We look for a crystal with a formation energy of −2.9511 eV/atom, allowing 0.1000 eV/atom, among 13 crystals that contain yttrium. One candidate at a time is calculated with PBEsol in GPAW. The following table gives the known mean atomic mass of every candidate.

| candidate | mean atomic mass (u) |
|---|---|
| YVO3 (Pnma) | 38 |
| Y4AsPSe3 (P-6m2) | 78 |
| LaYSc2O6 (Pmn2_1) | 41 |
| YSc2N3 (Immm) | 37 |
| YGe2 (P6/mmm) | 78 |
| YPtSn2 (P4/mmm) | 130 |
| YBi2 (Cmce) | 169 |
| YNbFe4 (F-43m) | 68 |
| KYSO (Pmm2) | 44 |
| YVO3 (P6_3/mmc) | 38 |
| KYHf2Te6 (Amm2) | 125 |
| YPd4B (P6/mmm) | 88 |
| YSc3In2N6 (Pmm2) | 45 |

For crystals that contain yttrium, previous results suggest a simple guide: where the mean atomic mass is higher, the formation energy is mostly higher as well. The candidates are picked with this in mind.

The first candidate is Y4AsPSe3, with a formation energy of −1.4218 eV/atom. The value is too high. A lower mean atomic mass should help, so YVO3 (Pnma) (38 u) is next. Its result is −3.0084 eV/atom. This is close enough to −2.9511 eV/atom, so this crystal is the answer to the search.